### Tuning the volume per atom of SiO2 (P6_322) by biaxial strain in the (11-20) plane

For SiO2 (P6_322), the biaxial strain in the (11-20) plane is sought at which the volume per atom equals 16.19 Å³ to within 0.03 Å³. The runs use PBE in the unnamed code. Calculations can be done at -0.75, 0, +0.75 and +1.5 % and at no other setting.

The first run, at +0.75 %, gives 16.43 Å³.

It is known that stretching a crystal usually gives it more volume. With the current value too high, the search continues at -0.75 %, which yields 15.99 Å³.

A straight line through the two latest results crosses the target near -0.07 %. The closest available setting is 0 %, and it yields 16.20 Å³.

This is within the tolerance, and the search ends.